## Adjusting the biaxial strain in its plane to obtain a target band gap for Sn5SeS9 (single layer)

We searched for the biaxial strain in its plane that brought the band gap of Sn5SeS9 (single layer) to 1.531 eV, within 0.005 eV, using r2SCAN calculations performed with VASP. Structural relaxation had been carried out beforehand with PBEsol, and those structures were used without change. The grid of settings comprised 0, +1, +2 and +3 % only.

The first run, at 0 %, gave 1.499 eV. A value that was too low came from the first run, which used an extreme setting. The remaining settings all lay on one side, so +2 % was taken next, with a result of 1.565 eV. A linear estimate from the last two runs placed the target near +1.0 %, so the next run was made at +1 %, the closest available setting. It gave 1.534 eV. The result met the target of 1.531 eV within the tolerance, so no further runs were made.